## Candidates among films with (100) faces for a required ionisation energy

An ionisation energy of 8.60 eV, to within 0.10 eV, is sought among 12 films with (100) faces. One candidate at a time is calculated with HSE06 in VASP. The geometries used here had been relaxed with PBE. The band gap of each candidate is known from earlier calculations and is listed in the following table.

```
candidate	crystal structure	film	band gap (eV)
TiSnO4(100)	Cmmm	10.0 Å	2.5
Mg6SiGe2(100)	Immm	9.1 Å	0.8
HfTiO4(100)	I-4m2	5.9 Å	4.1
PbSbBrO2(100)	I4mm	5.9 Å	1.9
SnO2(100)	Pbcn	7.2 Å	2.5
BiSbSe3(100)	Pnma	17.4 Å	1.5
Zn3Te2S(100)	I-4m2	6.3 Å	2.3
Al4GaP5(100)	I-4m2	5.8 Å	1.1
In3AsP2(100)	I-4m2	8.5 Å	1.7
TiO2(100)	rutile	11.6 Å	3.5
Mg5Te2S3(100)	I-4m2	6.4 Å	2.7
Bi2SeO2(100)	I4/mmm	3.9 Å	2.3
```

For films with (100) faces, a higher ionisation energy has mostly been found together with a larger band gap in earlier results, and candidates are chosen on this basis.

Starting with PbSbBrO2(100), the result is 5.87 eV.

As the value lies below the target, TiO2(100) is selected, having a larger band gap of 3.5 eV. It gives 8.65 eV.

The crystal looked for is thus identified, its result matching the target of 8.60 eV.